### A search among crystals of space group R3m that contain sulfur for a given mean nearest-neighbour distance

The question here is which of 15 crystals of space group R3m that contain sulfur has a mean nearest-neighbour distance of 2.38 Å, within 0.02 Å. The mean nearest-neighbour distance is calculated one candidate at a time with MACE-MPA-0 in MACE. Known values of the mean atomic mass for the candidates are collected in this table.

<table>
<tr><th>candidate</th><th>mean atomic mass (u)</th></tr>
<tr><td>Zn7Se3S4</td><td>58.8</td></tr>
<tr><td>Al4Cd2S7O</td><td>40.9</td></tr>
<tr><td>Cu5Se2S3</td><td>57.2</td></tr>
<tr><td>Sn4Se3S5</td><td>72.7</td></tr>
<tr><td>GaAuTeS</td><td>106.6</td></tr>
<tr><td>Cd2TeS</td><td>96.1</td></tr>
<tr><td>Cu2SiGeAs2S2</td><td>55.2</td></tr>
<tr><td>Cd5Te4S</td><td>110.5</td></tr>
<tr><td>Zn2Hg2SeS3</td><td>88.4</td></tr>
<tr><td>Tl3SbS3</td><td>118.7</td></tr>
<tr><td>CuCSN</td><td>30.4</td></tr>
<tr><td>Mg5Zn3S8</td><td>35.9</td></tr>
<tr><td>Be3CdTe2S2</td><td>57.3</td></tr>
<tr><td>Sn2Pb3Se4S</td><td>120.7</td></tr>
<tr><td>BePbS2</td><td>70.1</td></tr>
</table>

Earlier results for crystals of space group R3m that contain sulfur show that those with a higher mean atomic mass mostly have a larger mean nearest-neighbour distance. This guides the choice of the next candidate.

The search begins with Al4Cd2S7O. Its calculated mean nearest-neighbour distance is 2.32 Å. Since the value is too low, the next candidate is Cu2SiGeAs2S2, with a higher mean atomic mass of 55.2 u. Its result is 2.28 Å. This does not follow the rule of thumb: Cu2SiGeAs2S2 takes the result away from the target. Other factors besides the mean atomic mass play a part, and the search goes on. Since the value is too low, the next candidate is Zn7Se3S4, with a higher mean atomic mass of 58.8 u. Its result is 2.39 Å. This crystal therefore meets the requirement, which completes the search.